The aim is to find the biaxial strain in the (0001) plane at which Al4Ga2Sb4AsP (P3m1) has a density of 4.358 g/cm³, to within 0.008 g/cm³. Calculations use PBE in VASP. Runs are possible only at -2.4, -1.6, -0.8 and 0 %.

A first calculation at −2.4 % yields 4.412 g/cm³. So far the value is too high. We know that stretching a crystal usually lowers its density. The search therefore moves to −0.8 % and obtains 4.305 g/cm³. From a straight line through the last two points, the target lies at about −1.59 %. The run at −1.6 % gives 4.358 g/cm³. At −1.6 %, the result of 4.358 g/cm³ lies within tolerance of the target. The search ends here.